SiC (zinc blende): adjusting thickness of a hydrogen-capped film with (110) faces to reach a chosen band gap

We look for the thickness of a hydrogen-capped film with (110) faces that gives SiC (zinc blende) a band gap of 1.62 eV, to within 0.03 eV, using PBE in VASP 6.6.1. We can run the calculations only at 4.6, 9.3, 13.9 and 18.6 Å.

We start at 9.3 Å and get 2.03 eV. Above target, direction unknown. Second run at 4.6 Å: 2.72 eV. The last step goes the wrong way. We switch to 18.6 Å, on the other side, and get 1.60 eV. The result falls within the tolerance, and the search ends.